**Searching among crystals of space group P3m1 that contain rhodium for a given Fermi velocity**

This search runs through 11 crystals of space group P3m1 that contain rhodium to find a Fermi velocity of 4.29 ×10⁵ m/s, allowing 0.06 ×10⁵ m/s. Calculations with PBEsol in VASP are done for one crystal at a time.

Earlier calculations give the volume per atom for every candidate. The values are as follows.

```
candidate  volume per atom (Å³)
RhIr2Mo                   14.19
AlCoRh                    12.53
CuAgRhIr                  14.01
NiCuRh                    11.98
CoRh                      12.22
CuRhSbAs                  17.45
NiPtRh2                   13.31
AgRh2Ru                   14.24
Co2RhRu                   12.05
AgRhRu2                   14.19
NiPt2Rh                   13.76
```

Among crystals of space group P3m1 that contain rhodium, a larger volume per atom has mostly gone with a higher Fermi velocity in earlier results. The choice of candidates follows this.

NiPt2Rh is calculated first and gives a Fermi velocity of 2.89 ×10⁵ m/s. This is too low, so a crystal with a larger volume per atom is next: CuRhSbAs, with 17.45 Å³. It gives 5.61 ×10⁵ m/s. To bring the value down, a candidate with a smaller volume per atom is taken: AgRh2Ru, at 14.24 Å³. The result is 3.00 ×10⁵ m/s. The search ends without a match. From the results so far and the rule guiding the search, the wanted crystal should have a volume per atom between 14.24 Å³ and 17.45 Å³. None of the untried candidates falls in that interval. The closest result was that of AgRh2Ru, at 3.00 ×10⁵ m/s.